**Finding the biaxial strain in the (010) plane that gives Mn2CoNi (Pmmm) the wanted volume per atom**

Problem: at which biaxial strain in the (010) plane does the volume per atom of Mn2CoNi (Pmmm) reach 11.06 Å³, to within 0.02 Å³? We answer this with PBE calculations in VASP. Keep in mind that calculations are available only at -1.2, 0, +1.2 and +2.4 %, so the answer has to be one of these settings.

Starting at 0 %, we find 11.21 Å³.

So far the result is too high. Recall that stretching a crystal usually gives it more volume. Following that, we try -1.2 % next and obtain 11.05 Å³. This is within the tolerance, so the search stops here.